## Finding the biaxial strain in the (0001) plane that gives SiC (wurtzite) a chosen minimum direct gap

At which biaxial strain in the (0001) plane does the minimum direct gap of SiC (wurtzite) reach 4.11 eV, within 0.01 eV? We answer this with PBE calculations in ABINIT. We take the crystal structures from relaxations carried out beforehand with PBEsol. Our calculations admit no settings other than -1, -0.5, 0, +0.5 and +1 %.

A first calculation at 0 % returns 3.98 eV. Too low a value and only one run leave the direction open. A second calculation at -0.5 % returns 4.04 eV. A straight line through the two latest runs meets the target near -1.08 %. The closest setting on offer is -1 %. It returns 4.11 eV. This meets the target 4.11 eV within the tolerance and ends the search after three runs.